### Screening crystals of three elements to match a target bulk modulus

In this example we had 10 crystals of three elements and wanted to find one with a bulk modulus of 50 GPa, within 7 GPa. We calculated the bulk modulus with PBE in VASP 6.6.1, one candidate at a time. We began by looking up the volume per atom of each candidate, which earlier calculations had already provided. These values are collected here.

```
candidate,volume per atom (Å³)
ZrGeO4 (I-4m2),12.829
Na8SO3 (Pm-3m),16.811
La4Bi3Sb (Pm-3m),36.391
VAlFe2 (Heusler),11.582
Li2AgSn (Heusler),17.394
Ga2CdS4 (I-4),23.534
Zn3CdS4 (P-43m),21.560
NbAlW2 (Heusler),16.253
TiAlC2 (R-3m),10.022
Al4As3P (Pm),23.665
```

Among crystals of three elements, a larger volume per atom had mostly gone together with a lower bulk modulus in earlier results. This pattern helped us decide which candidate to try. The first candidate was ZrGeO4, and its bulk modulus came out as 166 GPa. The result was above the target. We therefore picked Al4As3P, with a larger volume per atom of 23.665 Å³, and got 64 GPa. We were above the target. Following the rule of thumb, we tried La4Bi3Sb, whose volume per atom of 36.391 Å³ is larger. The result was 46 GPa. That was close enough, and we had found the crystal we were after.